A minimum direct gap of 1.58 eV, within 0.01 eV, is targeted for Y8Te3SO8 (P4/mmm) by varying the pressure. All runs were made in Quantum ESPRESSO 7.5 with PBEsol. It should be kept in mind that calculations are possible at 0, 2, 4 and 8 GPa and at no other settings.

Starting at 0 GPa, the result is 1.55 eV.
The first run was made at an extreme of the available settings, and its result was too low. Only settings on one side therefore remain, so 2 GPa was tried next. This gave 1.58 eV.
With this, the tolerance is satisfied and the search was stopped.